The question is which biaxial strain in the (001) plane gives K3SiF7 (P4/mbm) a volume per atom of 14.580 Å³, to within 0.020 Å³. I answered it with PBEsol calculations in GPAW 26.7.0. Runs are only available at -2.25, -1.5, -0.75 and 0 %.

Starting at -1.5 %: 14.443 Å³. Since stretching a crystal usually gives it more volume and the value so far is too low, 0 % is the next setting to try. It gives 14.723 Å³. Drawing a straight line through the last two results gives about -0.77 %. At -0.75 %, the closest setting, the result is 14.580 Å³. Close enough to 14.580 Å³, so that ends the search after three runs.